Finding the biaxial strain in its plane at which the band gap of Bi5SbTe8Se (single layer) is 0.61 eV, within 0.02 eV, took several PBEsol calculations in VASP 6.6.1, which I describe below. I should add that I can only run the calculations at -2, -1, 0, +1 and +2 % and at nothing in between.

At +2 %, the first calculation came out at 0.53 eV. With the first run at the very end of the range and its value too low, there was just one direction left to go. +1 % came next and gave 0.62 eV. Since this lies within the tolerance, the search was complete after two runs.